The question was which biaxial strain in the (0001) plane gave GaIn3Sb2P2 (R3m) a density of 5.18 g/cm³, within 0.02 g/cm³. It was answered with calculations using HSE06 in the unnamed code. Calculations could be carried out only at 0, +1.2, +2.4 and +3.6 %.

The search began at 0 %, which gave 5.21 g/cm³. Because stretching a crystal usually lowers its density, a result that was too high indicated which side to search next. The workflow ran +1.2 % and obtained 5.12 g/cm³. No available setting met the tolerance. Settings 0 % and +1.2 % were neighbours whose results bracketed the target of 5.18 g/cm³, yet both fell outside the tolerance. The closest result, 5.21 g/cm³, came from 0 %. Linear interpolation between them placed the target at about +0.4 %.